**Choice of the biaxial strain in the (0001) plane for a wanted volume per atom in V2AlC (P6_3/mmc)**

The biaxial strain in the (0001) plane is sought at which the volume per atom of V2AlC (P6_3/mmc) reaches 12.43 Å³, within 0.03 Å³. This is answered by calculations with PBE in SIESTA. Only the settings -2, -1, 0, +1 and +2 % are available for runs.

A first run at -1 % gives 11.94 Å³. +1 % is chosen next. The reason is that the current value is too low and stretching a crystal usually gives it more volume. The run at +1 % gives 12.27 Å³. The last two runs are joined by a straight line. It meets the target at about +2.0 %. At +2 %, the nearest setting, 12.44 Å³ is found. This is within the tolerance, and the search ends.